Films with (10-10) faces screened for a wanted ionisation energy

This section identifies which of 11 films with (10-10) faces has an ionisation energy of 6.6 eV, within 0.1 eV. We calculated candidates one by one with PBE0@PBE in GPAW 26.7.0. Before these calculations, the structures were relaxed with PBEsol. The table below lists the band gap of each candidate from earlier calculations.

```
candidate,crystal structure,film,band gap (eV)
GaAs(10-10),wurtzite,10.4 Å,2.3
AlN(10-10),wurtzite,13.5 Å,4.7
CdS(10-10),wurtzite,10.7 Å,3.1
AlP(10-10),wurtzite,13.4 Å,3.1
CdPbS2(10-10),R-3m,4.6 Å,3.0
ZnTe(10-10),wurtzite,7.4 Å,3.3
CsMgCl3(10-10),P6_3/mmc,18.7 Å,7.2
MgZnO2(10-10),R-3m,5.2 Å,3.0
Rb2LiRhCl6(10-10),P-3m1,11.9 Å,4.2
YF3(10-10),P-3m1,17.0 Å,10.2
Zn2SeS(10-10),P6_3mc,16.8 Å,3.4
```

The choice of candidates followed a trend from earlier results for films with (10-10) faces. In these, the band gap and the ionisation energy mostly rise together.

The first calculation, for AlN(10-10), gives 7.0 eV.

The result exceeds the target. Rb2LiRhCl6(10-10), with its smaller band gap of 4.2 eV, gives 6.8 eV.

The linear estimate for the band gap is 3.7 eV. Among those left, Zn2SeS(10-10) is closest, at 3.4 eV. Its value is 6.6 eV.

This is the crystal that was sought.